The question is which of 14 crystals of three elements has a minimum direct gap of 3.50 eV within 0.30 eV. To answer it, we calculate the minimum direct gap with HSE06 in PySCF 2.15.1, taking the candidates one by one. Before these calculations were made, the crystal structures had been relaxed with a different method, PBE. We already know the mean atomic mass of all the candidates, and it is given in the following table.

| candidate | structure | mean atomic mass (u) |
|---|---|---|
| KClO4 | F-43m | 23.1 |
| KNbO3 | P4mm | 36.0 |
| RbClO4 | F-43m | 30.8 |
| AlBP2 | P3m1 | 24.9 |
| RbCdCl3 | cubic perovskite | 60.8 |
| SiGeSn2 | C2/m | 84.5 |
| CdZnS2 | P-4m2 | 60.5 |
| Rb2PdCl4 | P4/mmm | 59.9 |
| Pb2TeSe | P3m1 | 155.2 |
| InAgS2 | I-42d | 71.7 |
| ScInN2 | P4/mmm | 46.9 |
| SnPb2S3 | P-3m1 | 104.9 |
| CsCdCl3 | cubic perovskite | 70.3 |
| K3BrCl2 | P-6m2 | 44.7 |

Earlier results for crystals of three elements show that those with a higher mean atomic mass mostly have a smaller minimum direct gap, and this guides our choice among the candidates.

1. The search opens with Pb2TeSe, whose calculated minimum direct gap is 1.50 eV.
2. As the last result is too low, we pick SnPb2S3, whose mean atomic mass of 104.9 u is lower, and find 0.53 eV.
3. The rule of thumb fails for SnPb2S3, whose result lies further from the target, and this reminds us that the mean atomic mass is not the only influence. We carry on with the search. To raise the result, a candidate with a lower mean atomic mass is selected: Rb2PdCl4 (59.9 u), giving 3.11 eV.
4. If we draw a straight line through the last two results, the target falls at a mean atomic mass of roughly 53.1 u. The closest remaining candidate is ScInN2, at 46.9 u, which yields 1.57 eV.
5. The result for ScInN2 moved away from the target, against the rule of thumb, so the mean atomic mass is evidently not all that counts. We nevertheless continue the search. Since the value is too low, the search turns to a lower mean atomic mass, choosing KClO4 (23.1 u). It gives 6.91 eV.
6. A straight line through the last two results puts the target at a mean atomic mass of about 38.3 u. Of the crystals left, KNbO3 comes nearest, with 36.0 u, and it gives 3.70 eV.

That falls within the tolerance, so the search ends here with this crystal after six runs.